# Search over thickness of a film with (10-10) faces for a target band gap in Sr3P2 (P-3m1)

Our aim was to locate the thickness of a film with (10-10) faces at which Sr3P2 (P-3m1) has a band gap of 0.67 eV, allowing a deviation of 0.03 eV, and we did this through a series of HISS+SOC calculations in the unnamed code. Structural relaxation had already been carried out with PBEsol before these values were calculated. The calculations could only be carried out at 4.4, 8.8, 13.2 and 17.6 Å, so the answer has to be read from these settings.

At 4.4 Å, the first calculation returned 0.00 eV. Since the first result was too low and had come from a setting at the edge of the range, every remaining candidate lay on a single side of it. The search moved to 13.2 Å, and this run gave 0.54 eV.

The value moved toward the target but did not reach it, so we pushed on to 17.6 Å and obtained 0.67 eV. That is close enough to the target of 0.67 eV, and no further runs were needed.